The task is to find, among 9 films with (001) faces, one with a surface energy of 1.70 J/m², within 0.06 J/m². Candidates are calculated one after another with PET-OMat-S in UPET.

The following table collects the mean nearest-neighbour distance of the candidates, as obtained in earlier calculations.

| candidate | crystal structure | film | mean nearest-neighbour distance (Å) |
|---|---|---|---|
| PtBi2(001) | Pa-3 | 13.4 Å | 2.784 |
| Sc3Ga2N5(001) | C2/m | 4.9 Å | 2.018 |
| W2MoSi6(001) | Immm | 4.8 Å | 2.556 |
| PdSb2(001) | Pa-3 | 9.7 Å | 2.666 |
| CdCl2(001) | Pnnm | 3.9 Å | 2.554 |
| TiN(001) | rock salt | 12.7 Å | 2.083 |
| ZnBi(001) | Pbca | 4.2 Å | 2.653 |
| ZrC(001) | rock salt | 18.8 Å | 2.319 |
| AlPt(001) | P2_13 | 7.3 Å | 2.547 |

We can use a trend from earlier results for films with (001) faces: those with a larger mean nearest-neighbour distance mostly show a lower surface energy.

First, PtBi2(001) is calculated, with a result of 0.39 J/m². The result is too low. Going to a smaller mean nearest-neighbour distance leads us to ZrC(001) (mean nearest-neighbour distance 2.319 Å), with a result of 1.56 J/m². The result lies below the target, so we pick TiN(001), whose mean nearest-neighbour distance of 2.083 Å is smaller. Its result is 1.10 J/m². Contrary to the rule of thumb, TiN(001) takes us away from the target. More than the mean nearest-neighbour distance is at play, so the search continues. Since the result is below the target, the next candidate should have a smaller mean nearest-neighbour distance. We choose Sc3Ga2N5(001) (2.018 Å), which gives 1.73 J/m². This crystal meets the target within the tolerance, and no further candidates need to be checked.